### Selecting a candidate by band gap from crystals that contain sodium

This memo reports a search among 14 crystals that contain sodium for one with a band gap of 1.913 eV, to within 0.080 eV. Candidates are calculated one after another with PBEsol using Quantum ESPRESSO.

Below are the candidates with their formation energy, obtained in earlier calculations.

```
candidate   structure  formation energy (eV/atom)
NaSr2AsCl2      P-6m2                      -1.629
NaMgSb         P4/nmm                      -0.514
NaTa2AgO6          R3                      -2.371
NaAuO            Cmme                      -0.709
NaLaGe2O6       I-42m                      -2.206
NaSn2            Fmmm                      -0.130
NaTlSe2         I-4m2                      -0.256
NaAlTe2        I4/mcm                      -0.649
Na2Se3         Cmc2_1                      -0.648
Na2NbPO6          R32                      -1.965
NaZnO4           P2/m                      -0.747
Na3InO2          Pmmm                      -0.932
Na2CdSiO4      C222_1                      -2.055
NaTl            Fd-3m                      -0.128
```

Guided by earlier results for crystals that contain sodium, where a higher formation energy mostly came with a smaller band gap, the search picks candidates accordingly.

1. A first calculation for Na2CdSiO4 returns 2.444 eV.
2. The value is above target. A higher formation energy should help, so NaSr2AsCl2 (formation energy -1.629 eV/atom) was run next and gives 0.159 eV.
3. On a linear estimate, the target corresponds to a formation energy of about -1.956 eV/atom. Running Na2NbPO6, the closest remaining candidate at -1.965 eV/atom, gives 1.967 eV.

This is the crystal the search was looking for, so it ends here.